### Dependence of the volume per atom of Y2O3 (R-3c) on biaxial strain in the (0001) plane

The search determines the biaxial strain in the (0001) plane at which the volume per atom of Y2O3 (R-3c) reaches 14.030 Å³ to within 0.020 Å³, using PET-OMAD-S calculations in UPET. Values exist only at -1.5, -0.75, 0, +0.75 and +1.5 %, with no intermediate settings.

Run one, at 0 %, gives 14.257 Å³. The result is too high, and because stretching a crystal usually gives it more volume, the correction points toward -1.5 %. The run there gives 14.039 Å³. The result matches the target of 14.030 Å³ within the tolerance, so the search ends after two runs.